### Searching crystals of three elements for a chosen mean nearest-neighbour distance

Using PBE in CP2K 2026.2, we calculate the mean nearest-neighbour distance of 10 crystals of three elements one at a time until one reaches 1.91 Å, within 0.03 Å. The mean atomic mass is known for all candidates. The table collects it.

| candidate | structure | mean atomic mass (u) |
|---|---|---|
| Si2Ge3Sn3 | P3m1 | 78.8 |
| NiAg2O4 | I4_1/a | 48.3 |
| Rb2PtSi2 | P-3m1 | 84.4 |
| InSb2P3 | P-6m2 | 75.2 |
| Ti3IrSi4 | Pm | 56.0 |
| HfSn3O8 | Cmmm | 55.2 |
| Si3SeO8 | C2 | 24.3 |
| Zr3NbN4 | Cmmm | 52.8 |
| TiNiGe | half-Heusler | 59.7 |
| HfSnO4 | P2/c | 60.2 |

For crystals of three elements, earlier results link a higher mean atomic mass to a larger mean nearest-neighbour distance in most cases. We let this steer the search. We start with Zr3NbN4, whose mean nearest-neighbour distance comes out at 2.28 Å. Too high. A lower mean atomic mass should help, so we try Si3SeO8 (24.3 u) and get 1.65 Å. Too low. A higher mean atomic mass should help, so we try NiAg2O4 (48.3 u) and get 1.92 Å. This crystal meets the requirement, and we end the search.